We looked for the pressure at which the lattice parameter c of AlGa2In2P5 (R3m) comes to 49.2001 Å, allowing a tolerance of 0.0200 Å. Each run used PBE in Quantum ESPRESSO 7.5. Bear in mind that we can only look at 0, 0.5, 1 and 1.5 GPa, since those are the settings for which runs can be done here.

The first run, at 1.5 GPa, gives 49.0931 Å.

The value so far is too low. Since pressure usually shortens the lattice parameters, the next setting to try is 0.5 GPa, which gives 49.3052 Å.

A straight line through the last two runs reaches the target at about 1.00 GPa. The nearest available setting is 1 GPa, which gives 49.1974 Å.

That is close enough to the target of 49.2001 Å, and the search ends.

The following table gathers the runs described above, listed in the sequence in which they were made.

```
pressure (GPa),c (Å)
1.5,49.0931
0.5,49.3052
1,49.1974
```